Our aim is a crystal with a density of 3.59 g/cm³, within 0.10 g/cm³, among 12 crystals with the spinel structure. We calculate candidates one after the other with PET-OMat-S in UPET.

The table below lists the mean atomic mass of each candidate, which is already known.

```
candidate  mean atomic mass (u)
ZnAl2O4                    26.2
In2NiO4                    50.3
Ni2AgTe4                  105.1
Cr2AgTe4                  103.2
Ti2MnO4                    30.7
K2WO4                      46.6
CuRh2S4                    56.8
Y2MgS4                     47.2
Cr2CdSe4                   76.0
MgAl2O4                    20.3
Ga2CuO4                    38.1
CrGa2O4                    36.5
```

The choice follows a trend from earlier results for crystals with the spinel structure: where the mean atomic mass is higher, the density is mostly higher. The first candidate is Cr2CdSe4, and its density comes out at 5.51 g/cm³. We are above the target and move to a lower mean atomic mass: CrGa2O4, at 36.5 u, yields 5.34 g/cm³. Too high. We therefore turn to MgAl2O4, whose mean atomic mass is lower at 20.3 u, and obtain 3.46 g/cm³. The linear estimate through the last two points is a mean atomic mass of 21.4 u. The nearest candidate still open is ZnAl2O4, with 26.2 u. The result is 4.45 g/cm³. After four runs, the search stops here. The results point to a mean atomic mass between 20.3 u and 26.2 u for the wanted crystal, yet no untried candidate lies in that interval. The nearest value comes from MgAl2O4, with 3.46 g/cm³.